### Locating a target mean nearest-neighbour distance for GeTeSe (P3m1) by scanning the number of layers

At which number of layers does GeTeSe (P3m1) attain a mean nearest-neighbour distance of 2.6868 Å, within 0.0010 Å? rev-vdW-DF2 calculations in VASP address this. Within this study, simulations are restricted to 1, 2, 3 and 4 layers.

At 1 layer, the initial calculation yields 2.6743 Å.

Here the first setting, taken from one end of the range, gave too low a result. Consequently, the search moves to 2 layers, which gives 2.6871 Å.

The result agrees with the target of 2.6868 Å within the tolerance, and the search is complete.